### A search of crystals that contain oxygen for a given band gap

Among 12 crystals that contain oxygen, one is to be found whose band gap equals 2.4 eV within a tolerance of 0.2 eV. The candidates are calculated one after another, with LDA in GPAW 26.7.0. The crystal structures had been relaxed with PBE before these calculations were made.

The search is guided by the mean atomic mass, which is known for each candidate and given in the table below.

| candidate | structure | mean atomic mass (u) |
|---|---|---|
| CsAlO2 | Fd-3m | 48 |
| RuPbO3 | cubic perovskite | 71 |
| LaMgAlO4 | I4mm | 36 |
| LuYAl2O6 | R32 | 41 |
| HfSiO4 | P2 | 45 |
| ZnSnO3 | R3c | 46 |
| Si2TeO3 | C2 | 39 |
| TaNbO5 | P2/m | 51 |
| SrZrAl2O6 | R32 | 33 |
| Al2In2CdHgO8 | Pm | 52 |
| Ba2NbBiO6 | P4/mmm | 67 |
| CsScWMoO8 | P3m1 | 49 |

Earlier results for crystals that contain oxygen show that those with a higher mean atomic mass mostly have a smaller band gap. This is used to guide the choice of the next candidate.

The search is begun with SrZrAl2O6, for which 3.4 eV is obtained. The value lies above the target. A candidate with a higher mean atomic mass is therefore needed, and LuYAl2O6, with 41 u, is calculated, giving 5.2 eV. The rule of thumb is not followed by LuYAl2O6, whose result lies further from the target. Factors other than the mean atomic mass must therefore play a part, and the search is continued. Since the result exceeds the target, the next candidate should have a higher mean atomic mass. Al2In2CdHgO8 is chosen (52 u), and 0.4 eV is obtained. This is too low, so a crystal with a lower mean atomic mass is taken next: HfSiO4, whose mean atomic mass is 45 u. It gives 4.6 eV. Drawing a straight line through the two most recent results places the target near a mean atomic mass of 49 u. The candidate closest to this is CsScWMoO8 (49 u), which yields 3.7 eV. A straight-line estimate gives a mean atomic mass of approximately 55 u for the target. Of the candidates left, TaNbO5 lies nearest, at 51 u, and a value of 2.5 eV is found. This crystal is therefore the one sought, and the search is ended.